Our aim is a uniaxial stress of 4.21 GPa for SrEuVO4 (I4mm), within 0.50 GPa. The setting to vary is the strain along [100] under uniaxial stress, and each run is a PBEsol calculation in VASP. Runs can be done at -2, -1, +1 and +2 %, but not at any setting in between or beyond.

A first calculation at -2 % yields -5.37 GPa. The current result is too low. Given that more stretching needs more tensile stress, the setting +1 % is the sensible next step, and it yields 2.31 GPa. A linear estimate from the last two runs points to about +1.7 %. We use +2 %, the nearest setting we can run, and obtain 4.38 GPa. That falls close enough to 4.21 GPa, and the search is done.